At which pressure does SiC (R3m) reach a volume per atom of 9.543 Å³, within 0.004 Å³? This is determined by calculations with Tersoff in LAMMPS 22 Jul 2025. The data set contains runs at 0, 5, 10 and 20 GPa and at no other settings.

The search starts at 0 GPa, which gives 9.798 Å³.

The current value is too high. Since pressure lowers the volume per atom, the next setting is 10 GPa, which gives 9.543 Å³. This value meets the target within the tolerance, and the search is finished after two runs.